We have 14 films that contain molybdenum and want the one with a surface energy of 2.73 J/m², allowing 0.08 J/m². The surface energy is calculated with PET-OMat-S in UPET for one candidate at a time.

For each candidate, the mean nearest-neighbour distance is known from earlier calculations, as shown in the table.

| candidate | crystal structure | film | mean nearest-neighbour distance (Å) |
|---|---|---|---|
| AlWMo(100) | I4mm | 8.1 Å | 2.6491 |
| FeMoP(001) | Pnma | 13.3 Å | 2.2990 |
| MnMo(010) | Cmmm | 16.9 Å | 2.5602 |
| MoN(11-20) | P6_3/mmc | 7.1 Å | 2.0952 |
| MoSi2(001) | I4/mmm | 15.7 Å | 2.5695 |
| ZrMoCN(11-20) | P3m1 | 9.0 Å | 2.1202 |
| MoCS(010) | Cmc2_1 | 20.2 Å | 1.8803 |
| Ni4ReMo(100) | C2/m | 11.5 Å | 2.5196 |
| MoAs(110) | I4_1md | 4.7 Å | 2.5322 |
| NbWMo2(010) | Cmmm | 6.7 Å | 2.7144 |
| Mo5As4(110) | I4/m | 20.5 Å | 2.5292 |
| W3Mo2(110) | I4/mmm | 4.4 Å | 2.5801 |
| CoMo2S4(110) | C2/m | 9.2 Å | 2.2969 |
| RuMoP(10-10) | P-62m | 21.0 Å | 2.3505 |

For films that contain molybdenum, a larger mean nearest-neighbour distance mostly goes with a higher surface energy, according to earlier results. This helps us decide which candidate to try.

We start with CoMo2S4(110). Its surface energy is 0.78 J/m². We need a higher result, which points to a larger mean nearest-neighbour distance. NbWMo2(010), with 2.7144 Å, gives 2.79 J/m². That is close enough to the target of 2.73 J/m², so the search ends with this crystal after two runs.